To find the pressure at which AlGaB2N4 (P3m1) has a density of 3.83 g/cm³ (within 0.02 g/cm³), calculations were run with PBE+D3(BJ) using Quantum ESPRESSO 7.5. Calculations exist at 0, 2, 4 and 8 GPa. Settings in between were not run.

A first run is made at 0 GPa. It gives 3.57 g/cm³. Because pressure raises the density, a value that is too low tells us which side to search next. The next setting is 2 GPa, with a result of 3.72 g/cm³.

Following a straight line through the two most recent runs, the target would be met at roughly 3.5 GPa. At 4 GPa, the nearest setting, the result is 3.83 g/cm³. The result is within the tolerance, so the search stops here.